Calculations with HSE03 in the unnamed code were used to find the share of In replaced by Al at which In4Sb3As (P-43m) has a band gap of 1.136 eV, within 0.050 eV. The geometries come from an earlier relaxation with PBEsol. No setting other than 25, 50, 75 and 100 % is accessible to the calculations.

The initial run at 100 % resulted in 1.294 eV.

Starting at the limit of the range, the first run gave too high a value. The remaining settings all lie on one side of it. Of these, 50 % comes next. Its run gives 0.749 eV.

The last two runs define a straight line that meets the target at roughly 86 %. The nearest setting we could use was 75 %, and it gave 1.035 eV.

No available setting meets the tolerance. The results for 75 % and 100 %, two adjacent settings, lie on either side of 1.136 eV. The better of these is 75 %, giving 1.035 eV. Interpolating linearly between them, the target would be reached at about 85 %.